This section determines the biaxial strain in the (001) plane for which In2AsP (P-4m2) attains a mean nearest-neighbour distance of 2.566 Å, to within 0.002 Å, using PET-OMAD-S calculations in UPET. Only the settings -2.4, -1.2, 0, +1.2 and +2.4 % are available for the runs.

Starting at 0 %, the calculation returns 2.576 Å. So far the value is too high. Since stretching a crystal usually moves its atoms apart, the next setting should lie on the side that corrects this, and -1.2 % was chosen. It gave 2.567 Å. With this result the target of 2.566 Å is met within the tolerance, and the search ends.